# Search over pressure for a given volume per atom of Al2AsP (R3m)

The aim is to find the pressure at which the volume per atom of Al2AsP (R3m) reaches 21.8 Å³, to within 0.1 Å³. This is answered with PBE calculations in the unnamed plane-wave code. Calculations can be run only at the following settings: 0, 2, 4 and 8 GPa.

At 0 GPa, the starting point, the result is 22.1 Å³. It is known that pressure lowers the volume per atom. With the present value too high, the search therefore moves to 4 GPa, which returns 21.1 Å³. A straight line through the last two runs reaches the target at about 1.2 GPa. The nearest available setting is 2 GPa, which gives 21.6 Å³. Linear interpolation between the results for 0 GPa and 2 GPa reaches the target of 21.8 Å³ at about 1.2 GPa, which is not an available setting. Neither neighbour lies within tolerance, and the nearer result is that of 2 GPa, at 21.6 Å³.

All runs discussed in this section are collected in the table below, in chronological order.

```
pressure (GPa)  volume per atom (Å³)
0                               22.1
4                               21.1
2                               21.6
```